The biaxial strain in the (0001) plane at which the Debye temperature of MgZnO2 (R3m) reaches 470.61 K within 0.80 K is sought. It is determined by PBEsol calculations with Quantum ESPRESSO. Runs are restricted to -0.75, 0, +0.75 and +1.5 %, and no other settings can be used.

The first run, at 0 %, gives 460.94 K. Too low. A second run at −0.75 % is needed to establish the direction and gives 455.11 K. The linear estimate based on the last two runs is +1.24 %. Taking the nearest available setting, +1.5 %, yields 470.21 K. This result lies within the tolerance of the target value, so no further runs were made.